For HfTiIr2Si4 (Pm), we want the biaxial strain in the (001) plane that gives a mean nearest-neighbour distance of 2.3920 Å within 0.0030 Å. Calculations with PBEsol in the unnamed code settle this. Keep in mind that runs can be done only at -2, -1, 0, +1 and +2 %.

The first run, at 0 %, gives 2.4191 Å. Because stretching a crystal usually moves its atoms apart, a value that is too high calls for -1 % next. This run gives 2.4044 Å. From the last two runs, a linear estimate places the target at about -1.8 %. At -2 %, the nearest available setting, we obtain 2.3908 Å. That is within the tolerance, which ends the search after three runs.